# Matching a required minimum direct gap within a set of crystals that contain gallium

Among 13 crystals that contain gallium, a crystal with a minimum direct gap of 1.25 eV (tolerance 0.04 eV) was sought. Each candidate was calculated in turn with PBE+D4 in CP2K. Earlier calculations had given the following values of mean nearest-neighbour distance for the candidates.

| candidate | structure | mean nearest-neighbour distance (Å) |
|---|---|---|
| AlGa7As7P | Cm | 2.4329 |
| GaInTeSe | R3m | 2.6472 |
| Ga2TeSe | P-3m1 | 2.5158 |
| AlGa2In3N6 | P31m | 1.9734 |
| AlGa2As3 | P3m1 | 2.4575 |
| Ga4PN3 | Imm2 | 1.9728 |
| Ga4AsP3 | P-43m | 2.3761 |
| Ga2SbP | P-4m2 | 2.4649 |
| GaInTe2 | P-6m2 | 2.6960 |
| GaInP2 | P-4m2 | 2.4238 |
| AlGa3As2P2 | Cm | 2.3869 |
| Ga4TeSeS2 | R3m | 2.4447 |
| GaAlP2 | P-4m2 | 2.3557 |

The candidates were ordered using a trend found in earlier results for crystals that contain gallium: those with a larger mean nearest-neighbour distance mostly had a smaller minimum direct gap.

AlGa3As2P2 was calculated first. Its minimum direct gap came out at 1.19 eV.

The value was below the target. GaAlP2 followed, with a smaller mean nearest-neighbour distance of 2.3557 Å, and yielded 1.58 eV.

To bring the value down, a larger mean nearest-neighbour distance was needed. Ga4AsP3, at 2.3761 Å, was calculated and returned 1.25 eV.

This crystal satisfied the criterion, and the search was closed.